At which pressure does the minimum direct gap of Be4TeO7 (F-43m) come to 4.195 eV, within 0.020 eV? I answered this with PBE0@PBE calculations in GPAW 26.7.0. The structures used here had already been relaxed with PBEsol. The available settings are 0, 3, 6 and 12 GPa. No runs are possible between or beyond these values.

At 0 GPa, the first run gave 4.016 eV.

Starting from the extreme setting gave a result below the target, so there was only one direction left to go. I moved to 6 GPa, and the result was 4.267 eV.

Following a straight line through the last two runs leads to about 4.3 GPa. The nearest available setting, 3 GPa, gave 4.149 eV.

This search ended without a match. 3 GPa and 6 GPa are next to each other among the available settings, and their results enclose 4.195 eV, yet both fall outside the tolerance. I record 3 GPa as the closest, with 4.149 eV. Interpolating linearly between them puts the target at about 4.2 GPa.